Selection from crystals of space group P4/mmm on the basis of Debye temperature

Which of 12 crystals of space group P4/mmm has a Debye temperature of 569.99 K, within 20.00 K? Candidates are calculated one by one, using PET-OMat-S in UPET 0.3.1. Known values of mean atomic mass for the candidates are as follows.

| candidate | mean atomic mass (u) |
|---|---|
| TiMnCo4Sn2 | 71.99 |
| NbAlCo2 | 59.44 |
| Sn3PbSe2S2 | 98.17 |
| ZrHfSiC | 77.45 |
| FeCoPtMo | 101.45 |
| ScNbGa2 | 69.33 |
| La2In8Co | 114.12 |
| TiCrC2 | 30.97 |
| Al5Co4Ru | 47.17 |
| SnPbTe2 | 145.28 |
| Mn5Ni2Pt3 | 97.73 |
| TiTaC2 | 63.21 |

Past results for crystals of space group P4/mmm suggest that a higher mean atomic mass mostly means a lower Debye temperature, and this is used to guide the search.

The first candidate is NbAlCo2, with a Debye temperature of 469.03 K.

This is below the target, so a crystal with a lower mean atomic mass was chosen next: Al5Co4Ru, whose mean atomic mass is 47.17 u. It gives 579.51 K.

That is within tolerance. Al5Co4Ru gives 579.51 K against a target of 569.99 K, found in two runs.